Finding the biaxial strain in the (10-10) plane that gives NaZr2BiO6 (R3) the wanted in-plane stress

For NaZr2BiO6 (R3), I look for the biaxial strain in the (10-10) plane that brings the in-plane stress to −4.437 GPa, with a tolerance of 0.400 GPa. Each run is an r2SCAN calculation in the unnamed plane-wave code. For this question, I am limited to -2, -1, +1 and +2 %.

My first run is at −1 %. The result is −2.075 GPa.

My result is too high at this point. Since more stretching needs more tensile stress, the next setting should be −2 %. It gives −4.246 GPa. That is close enough to the target of −4.437 GPa, and I stop after two runs.